**Finding a target electron affinity among films that contain arsenic**

The search covers 9 films that contain arsenic. Target: an electron affinity of 4.4 eV, within 0.1 eV. Each run is one PBE calculation in CP2K 2026.2 for one candidate. These calculations start from structures relaxed with PBEsol.

We already know the band gap of every candidate from earlier calculations. Here they are.

```
candidate,crystal structure,film,band gap (eV)
Al5As3P2(010),Cm,4.0 Å,2.1
AlGa2As3(010),Imm2,18.1 Å,0.9
GaAlAs2(11-20),R3m,8.0 Å,1.1
GaInAs2(11-20),R3m,8.3 Å,1.1
In3AsP2(11-20),P3m1,8.4 Å,1.2
AlGa3As2P2(010),Cm,3.9 Å,1.8
Ir2SbAsS2(001),P2_1,5.9 Å,0.4
Al2In3SbAs4(010),Cm,4.3 Å,1.6
AlGa2In2As5(100),Imm2,8.2 Å,1.0
```

In films that contain arsenic, band gap and electron affinity mostly move in opposite directions: a larger band gap goes with a smaller electron affinity. Earlier results show this, and we use it here. The search begins with AlGa2In2As5(100), which gives 3.8 eV. Too low. We move to a smaller band gap and pick Ir2SbAsS2(001), whose band gap is 0.4 eV. This gives 4.4 eV. This is the crystal we wanted. It took two runs.